Finding the strain along [001] under uniaxial stress that gives Ba2MgWO6 (Fm-3m) a target band gap

We want the band gap of Ba2MgWO6 (Fm-3m) to come to 2.77 eV, give or take 0.01 eV, and we look for the strain along [001] under uniaxial stress that does this. Each run is a PBE calculation in VASP 6.6.1. We can only run the calculation at the following settings: -4.5, -3, -1.5 and 0 %.

We begin with 0 %, which gives 2.86 eV. The first run used a setting at one end of the range, and its value came out too high. That leaves only settings on one side, so the next run uses −1.5 %, which gives 2.81 eV. A straight line through the last two runs reaches the target at about −2.7 %. The nearest setting available is −3 %, and it gives 2.77 eV. This is close enough to 2.77 eV, so the search is complete after three runs.